Selecting crystals that contain gallium by their minimum direct gap: a worked example

Goal: among 11 crystals that contain gallium, find one whose minimum direct gap is 0.781 eV within 0.070 eV. Method: PBEsol calculations in VASP, one candidate after another. Before choosing, we collect what is already known. Earlier calculations provide the volume per atom for each candidate:

| candidate | volume per atom (Å³) |
|---|---|
| Ga5In3N8 (Pm) | 12.79 |
| Al6GaAs6N (Cm) | 20.52 |
| AlGaInSb3 (Imm2) | 30.76 |
| Ga3InAs2P2 (Pmm2) | 22.62 |
| MgGa3InCdO8 (R3m) | 11.58 |
| Al2Ga4SbP5 (Cm) | 21.49 |
| Al2Ga2AsP3 (Fmm2) | 20.89 |
| ScAl2GaN4 (R-3m) | 9.31 |
| Ga4InSb2P3 (Cm) | 24.21 |
| GaIn2N3 (Cmcm) | 13.49 |
| Al2GaIn2Sb5 (Imm2) | 31.15 |

Among crystals that contain gallium, a larger volume per atom mostly goes with a smaller minimum direct gap, as earlier results show. We use this to choose among the candidates. First, Al6GaAs6N is calculated. The result is a minimum direct gap of 0.613 eV. This is too low, so the next candidate should have a smaller volume per atom. We take GaIn2N3, whose volume per atom is 13.49 Å³. It gives 0.155 eV. For GaIn2N3, the value went the wrong way, contrary to the rule of thumb. This shows that the volume per atom is not the only factor. We continue. To raise the result, we choose a smaller volume per atom. The candidate ScAl2GaN4 (9.31 Å³) gives 2.143 eV. Linear estimate: a volume per atom of about 12.17 Å³. Nearest candidate left: MgGa3InCdO8, with 11.58 Å³. Result: 1.908 eV. To lower the result, we choose a larger volume per atom. The candidate Ga5In3N8 (12.79 Å³) gives 0.761 eV. This matches the target of 0.781 eV within the tolerance, so this crystal is the one we are looking for.